The question addressed here is which strain along [001] under uniaxial stress yields a mean nearest-neighbour distance of 2.108 Å for Mg3Zn2O5 (C2/m), within 0.001 Å. It is answered by rigid-ion Morse calculations in LAMMPS. Only the settings -3, -1.5, 0, +1.5 and +3 % could be sampled in the runs.

Starting at 0 %, the calculation yields 2.096 Å. It is known that stretching a crystal usually moves its atoms apart. With the value so far too low, +1.5 % was therefore calculated next, giving 2.101 Å. Assuming a linear dependence between the last two points, the target would be reached at about +3.6 %. At +3 %, the nearest setting available, 2.107 Å is obtained. This result meets the target within the tolerance. The search was accordingly concluded, three runs having been made in all.